For Mg3Zn3Cd2O8 (Cm), the pressure that gives a lattice parameter c of 5.6426 Å, within 0.0090 Å, is sought with PBEsol calculations in VASP. The search is limited to runs at 0, 3, 6 and 12 GPa.

The first run, at 0 GPa, gives 5.7439 Å.

So far the result is too high, and pressure usually shortens the lattice parameters. The search therefore moves to 6 GPa: 5.6473 Å.

The result lies within tolerance, and the search is complete after two runs.